### Finding the pressure that gives SiO2 (I4/mmm) the right density

The question is which pressure gives SiO2 (I4/mmm) a density of 2.005 g/cm³, within a tolerance of 0.008 g/cm³. Each step is a calculation with PBEsol, carried out in Quantum ESPRESSO 7.5. Because runs can only be performed at 0, 3, 6, 9 and 12 GPa, the question comes down to choosing among these settings.

To begin with, a run at 6 GPa gives 1.968 g/cm³. So far the result is too low. Physics offers a guide here: pressure raises the density. Following that hint, the next run uses 9 GPa and yields 2.007 g/cm³.

This result is close enough to the target of 2.005 g/cm³, and the search stops. Interpolation suggests that precisely 2.005 g/cm³ corresponds to a setting of about 8.85 GPa.